Finding a target lattice parameter a among crystals of space group P-43m that contain nitrogen

Among 9 crystals of space group P-43m that contain nitrogen, which one has a lattice parameter a of 4.565 Å, within 0.040 Å? I find out with MACE-MPA-0+D3(BJ) calculations in MACE 0.3.16, one crystal at a time. Below is the mean atomic mass of all candidates, known before the search.

| candidate | mean atomic mass (u) |
|---|---|
| B4As3N | 35.25 |
| Ga3BN4 | 34.50 |
| GaIn3N4 | 58.78 |
| B4P3N | 18.77 |
| Al4AsN3 | 28.11 |
| B4PN3 | 14.53 |
| In4PN3 | 66.53 |
| B4AsN3 | 20.02 |
| GaB3N4 | 19.77 |

To pick candidates, I rely on what earlier results show for crystals of space group P-43m that contain nitrogen: those with a higher mean atomic mass mostly have a larger lattice parameter a.

1. My first calculation is for In4PN3, which gives 5.201 Å.
2. Since the value is too high, I move to B4As3N, whose mean atomic mass is lower at 35.25 u. The result is 4.551 Å.

This is the crystal I was looking for, so the search ends after two runs.